Which of these 15 films that contain lanthanum reaches an ionisation energy of 4.67 eV, to within 0.20 eV? Candidates were calculated one by one, HSE06 in VASP. Structures were not relaxed at this level but taken from a PBEsol relaxation. Earlier calculations give the following band gaps for the candidates:

```
candidate          crystal structure                    film  band gap (eV)
La2Zn2BiSbO2(100)                  –  8 Å, Bi at the surface          0.874
LaTaSi2O8(100)                 I-4m2                   3.4 Å          3.275
LaYSc2O6(010)                     Cm                   6.9 Å          3.864
La2YCu3O6(110)                  C2/m                   3.6 Å          3.173
La2O3(001)                     P-3m1                   6.0 Å          5.167
LaZnSbO(100)                       –  8 Å, Sb at the surface          1.226
La2Zn2SbPO2(100)                   –   8 Å, P at the surface          1.407
LaGdO3(11-20)                      –  7 Å, La at the surface          3.558
LaTaO4(001)                   P2_1/c                   7.6 Å          5.574
LaTeF(100)                    P4/nmm                  10.6 Å          2.034
La2Zn2SbAsO2(100)                  –  8 Å, As at the surface          1.463
RbLaS2(11-20)                   R-3m                   8.5 Å          3.476
KLaTiO4(100)                  P4/nmm                   3.8 Å          4.898
La2ScInO6(010)                P2_1/c                   8.5 Å          4.062
LaCl3(0001)                   P6_3/m                   6.5 Å          5.433
```

For films that contain lanthanum, previous results show a trend: larger band gap, mostly higher ionisation energy. The choice of candidates follows it.

The calculated ionisation energy of LaTaSi2O8(100), the first candidate, is 7.74 eV.

Too high. Moving to a smaller band gap, I ran La2Zn2BiSbO2(100) (band gap 0.874 eV) and got 3.07 eV.

Linear estimate from the last two points: band gap about 1.697 eV. Nearest candidate left: La2Zn2SbAsO2(100) at 1.463 eV. Result: 3.21 eV.

That is below target. Next is La2YCu3O6(110), with a larger band gap of 3.173 eV. Result: 5.00 eV.

That is above target. Next is LaTeF(100), with a smaller band gap of 2.034 eV. Result: 4.63 eV.

LaTeF(100) meets the target with 4.63 eV, after five runs.